### Identification of a crystal with a prescribed volume per atom among crystals of space group Pmc2_1 that contain nitrogen

Calculations with PBEsol in VASP are used to find, among 11 crystals of space group Pmc2_1 that contain nitrogen, a crystal whose volume per atom equals 8.0 Å³ to within 0.3 Å³. Only one candidate is calculated at a time. Known values of the mean atomic mass are collected for every candidate in the table below.

\begin{tabular}{lr}
\hline
candidate & mean atomic mass (u) \\
\hline
AlCdNO & 42.3 \\
Ga2AsN & 57.1 \\
GaInAsN & 68.4 \\
AlBN2 & 16.5 \\
In2AsN & 79.6 \\
Zn3WN4 & 54.5 \\
GaBPN & 31.4 \\
AlGaPN & 35.4 \\
AlGaSbN & 58.1 \\
ScInN2 & 46.9 \\
CaAlNO & 24.3 \\
\hline
\end{tabular}

The choice of the next candidate was guided by earlier results for crystals of space group Pmc2_1 that contain nitrogen, according to which the volume per atom mostly rises with the mean atomic mass.

The calculation for AlCdNO, chosen as the first candidate, gives 12.8 Å³. A crystal with a lower mean atomic mass is required because the result lies above the target. AlBN2, with a mean atomic mass of 16.5 u, is calculated next and gives 8.0 Å³. This is within the tolerance of the target, 8.0 Å³, and this crystal is therefore identified as the one sought. The search ended after two runs.